Calculations with PBEsol in GPAW were used to find at which biaxial strain in the (001) plane the volume per atom of Al2Cu (I4/mmm) came to 14.56 Å³, within 0.03 Å³. The calculations could be set up only at the following settings: -1.2, 0, +1.2 and +2.4 %.

At 0 %, the first result was 14.34 Å³. The last value was too low. The next setting, +2.4 %, was taken from the side indicated by the fact that stretching a crystal usually gives it more volume, and the run gave 14.71 Å³. The straight line through the two latest points met the target at about +1.4 %. At +1.2 %, the nearest available setting, the result was 14.54 Å³. The result matched the target of 14.56 Å³ within the tolerance, and no further runs were made.